Choosing among crystals of space group Cm by minimum direct gap

Which of 10 crystals of space group Cm has a minimum direct gap of 1.097 eV, to within 0.100 eV? The minimum direct gap is calculated for one candidate at a time, with PBEsol in Quantum ESPRESSO. The table below lists the mean nearest-neighbour distance of every candidate, taken from earlier calculations.

\begin{tabular}{lr}
\hline
candidate & mean nearest-neighbour distance (Å) \\
\hline
Zn6Te5Se & 2.5494 \\
MgZnCdO3 & 2.0016 \\
LaYSc2O6 & 2.0940 \\
Zr2Hf2SeS7 & 2.5473 \\
Mg2Sn2SeS3 & 2.6650 \\
Al2InBN4 & 1.7624 \\
Sc2HfGeO7 & 1.8783 \\
Al5GaSb2P4 & 2.4115 \\
Li4VInO6 & 1.8077 \\
YAl2Ga2InN6 & 1.9461 \\
\hline
\end{tabular}

Among crystals of space group Cm, a larger mean nearest-neighbour distance has mostly gone with a smaller minimum direct gap in earlier results. This helps us decide which candidate to try.

The first candidate is LaYSc2O6, whose minimum direct gap comes out at 3.444 eV. Too high. A larger mean nearest-neighbour distance should help, so Mg2Sn2SeS3 is next, with a mean nearest-neighbour distance of 2.6650 Å. It gives 0.987 eV. The last two results, joined by a straight line, point to a mean nearest-neighbour distance near 2.6394 Å. We therefore try Zn6Te5Se (2.5494 Å), the nearest remaining candidate, and obtain 1.049 eV. That matches the target of 1.097 eV within the tolerance, and the search is complete after three runs.